My aim was to find the biaxial strain in the (100) plane for which the minimum direct gap of Li2AgCl3 (Immm) comes to 5.175 eV with an accuracy of 0.010 eV. I did this with HSE06 in VASP. For the geometry of each crystal I used structures relaxed earlier with PBEsol. Runs were possible only at 0, +0.8, +1.6 and +2.4 %, so I had to choose from these values.

My first run, at +2.4 %, gave 5.100 eV. The starting setting was already at the limit of the range, and the value was too low, so only one direction was left to search. The run with +1.6 % gave 5.170 eV. That is close enough to the target of 5.175 eV, and the search ended after two runs.